I wanted the strain along [001] under uniaxial stress at which LiZnFe2As2 (P4mm) has a density of states near the Fermi level of 0.562 states/eV per atom, to within 0.007 states/eV per atom. To find it, I ran PBE in the unnamed plane-wave code. I have -1, 0, +1 and +2 % to choose from when setting up runs, and nothing in between.

The first run, at 0 %, gives 0.543 states/eV per atom.

The result is too low. I made a second run at +1 % to find the direction, and it gives 0.576 states/eV per atom. The search ends without a match. The target of 0.562 states/eV per atom lies between the results for 0 % and +1 %, which are neighbouring settings, but neither is within the tolerance. The closest is +1 %, with 0.576 states/eV per atom. A straight line between the two results reaches the target at about +0.6 %.